Calculations with SevenNet-l3i5 in SevenNet 0.13.0 were run on one candidate at a time to find which of 10 crystals that contain tungsten had a Debye temperature of 270.6 K, within 7.0 K.

Earlier calculations had already given volume per atom for every candidate. These values are listed below.

| candidate | structure | volume per atom (Å³) |
|---|---|---|
| WMoSi4 | Cmmm | 13.62 |
| W3GeSn2O15 | Cm | 12.71 |
| CoNiIrW | Pmmm | 12.98 |
| AlWMo3S8 | R3m | 18.17 |
| Pd4W | I4/m | 15.18 |
| Hf2TaWO8 | Cmm2 | 12.65 |
| K2WCl6 | Fm-3m | 28.36 |
| WSiGe | Cm | 14.50 |
| TaW3Si6Ge2 | C2/m | 14.40 |
| W3Si4Ge2 | Fmm2 | 14.26 |

In earlier results for crystals that contain tungsten, a lower Debye temperature was mostly found where the volume per atom was larger. This trend guided the search. For the first candidate, AlWMo3S8, the calculated Debye temperature was 247.0 K. The value was too low. The search moved to a smaller volume per atom with Pd4W (15.18 Å³), which gave 275.3 K. This crystal was accepted as the one sought, which ended the search.